## Searching crystals that contain silver for a given density

The goal is to find, among 16 crystals that contain silver, a crystal whose density is 3.465 g/cm³ to within 0.500 g/cm³. The density was computed with r2SCAN in the unnamed plane-wave code, candidate by candidate. For each candidate, the mean atomic mass is already available:

```
candidate	mean atomic mass (u)
Ag3W4 (Fmm2)	151.3
CsAgF3 (I4/mcm)	59.6
ZnAgN (P6_3/mmc)	62.4
AgRe2 (Cmmm)	160.1
In2AgAsSe2 (I-4m2)	95.1
Zn2AlAgS4 (I-42m)	49.2
Al3AgAs2Se2 (P-4m2)	62.1
Mg2GaAgS4 (I-42m)	44.3
Ag3Sn4 (Amm2)	114.1
LiGa2AgSe4 (I-4)	71.3
AlAgSi (P4/nmm)	54.3
Ag3Ir (P-6m2)	129.0
LiTaNbAgO6 (R3)	48.5
CaY6Ag (P-6m2)	85.2
CsKAgSbCl6 (F-43m)	61.4
CdCuAgSnSe4 (I-4)	89.8
```

Earlier results for crystals that contain silver show that a higher mean atomic mass mostly goes with a higher density, so that's a useful guide for picking the next candidate.

Starting with AlAgSi, the calculated density is 5.136 g/cm³.

Too high. Moving to a lower mean atomic mass, the next candidate is Mg2GaAgS4 (44.3 u), which gives 3.328 g/cm³.

This crystal fits 3.465 g/cm³, which means the search is over after two runs.